Which of 14 crystals that contain carbon has a mean nearest-neighbour distance of 1.68 Å, within 0.03 Å? We calculate the mean nearest-neighbour distance with PET-OMat-S in UPET 0.3.1, one candidate at a time.

The table lists the mean atomic mass of each candidate, which we already know.

```
candidate           mean atomic mass (u)
RbC8 (P6/mmm)                       20.2
CaC2 (P-1)                          21.4
Mn2FeSnC (P4/mmm)                   59.3
ZrTiCN (R3m)                        41.3
Ti3Cr3Al2C4 (P3m1)                  33.5
Co2CS (Pmn2_1)                      40.5
Nb2W3C2N3 (Pm)                      80.3
Hf2TaNbCN3 (P4mm)                   85.6
LiHgB2C2 (P-3m1)                    42.2
Ti2InC (P6_3/mmc)                   55.6
ZrHfTiCN2 (Amm2)                    59.6
ZrMoCN (R3m)                        53.3
TiSiSnC (P3m1)                      51.7
ZrHf3C4 (R-3m)                      84.3
```

The choice follows a trend seen in earlier results for crystals that contain carbon. Those with a higher mean atomic mass mostly have a larger mean nearest-neighbour distance.

The first candidate is ZrHfTiCN2. It gives 2.22 Å. Since the value lies above the target, we move to a lower mean atomic mass and take RbC8, at 20.2 u. It yields 1.64 Å. Joining the last two results with a straight line, we expect the target near a mean atomic mass of 22.9 u. The nearest candidate left is CaC2, with 21.4 u. It yields 1.70 Å. This is the crystal we are looking for, so the search stops here.